# Identifying a crystal of suitable effective electron mass among crystals of space group P-4m2

Among 8 crystals of space group P-4m2, the aim is to find one whose effective electron mass equals 0.318 mₑ to within 0.007 mₑ. Candidates are calculated one after another with r2SCAN in GPAW. All calculations start from structures relaxed beforehand with PBEsol. The following table reports the band gap of each candidate from earlier calculations.

| candidate | band gap (eV) |
|---|---|
| Si5Sn3 | 0.325 |
| CsLiSnN2 | 0.918 |
| KLiH2S2 | 3.668 |
| ScInN2 | 1.650 |
| ZrSnC2 | 0.721 |
| ZnBeS2 | 3.482 |
| Al4AsP3 | 1.727 |
| NaLiHgTe2 | 0.811 |

Earlier results for crystals of space group P-4m2 show that those with a larger band gap mostly have a larger effective electron mass. This guides the choice of candidates. First, Si5Sn3 is calculated, giving an effective electron mass of 0.282 mₑ. The result lies below the target. The search therefore moves to ZrSnC2, whose band gap is larger at 0.721 eV, and obtains 0.316 mₑ. With this result the search for a crystal matching 0.318 mₑ is complete.